Using PBEsol in VASP, we search for the biaxial strain in the (0001) plane at which the effective electron mass of Ag3AsO3 (R3c) equals 1.083 mₑ, give or take 0.030 mₑ. Calculations are available only at -2, -1, 0 and +2 %, so the answer has to be one of these settings.

A first calculation at 0 % yields 1.213 mₑ.
This is too high, and a single run does not tell us which way to move, so a second run is made at +2 %. It gives 1.571 mₑ.
A linear estimate based on the last two results gives about -0.7 %. The closest setting available is -1 %, and there the result is 1.099 mₑ.
This lies within the tolerance, so 1.083 mₑ counts as reached after three runs in total.